**Matching a desired density within crystals of space group Pm-3m**

Which of 9 crystals of space group Pm-3m has a density of 6.2 g/cm³, within 0.2 g/cm³? To answer this, the density is calculated candidate by candidate at the LDA level using GPAW. The mean atomic mass, already known for every candidate, is listed below.

```
candidate	mean atomic mass (u)
Ca3AsN	41.8
Ca3PN	33.0
Ca3BiN	68.6
TaV3C4	47.7
Ca3SbN	51.2
LaRh3B	91.7
Mg3CdO4	31.2
Ca3AsCl3	43.1
Y4O	74.3
```

Previous results for crystals of space group Pm-3m reveal a positive correlation: those with a higher mean atomic mass mostly exhibit a higher density. This informs the order of evaluation.

The first candidate, Ca3AsCl3, gives a density of 2.9 g/cm³. Since the result lies below the target, the next candidate should have a higher mean atomic mass. The choice is Y4O (74.3 u), giving 5.5 g/cm³. As this falls short of the target, a crystal with a higher mean atomic mass is chosen next: LaRh3B, with 91.7 u, which gives 10.3 g/cm³. The search concludes without identifying a suitable crystal. The data gathered so far, together with the search criterion, place the required mean atomic mass in the range 74.3 u to 91.7 u, yet no candidate still awaiting calculation lies in this range. The nearest value, 5.5 g/cm³, belongs to Y4O.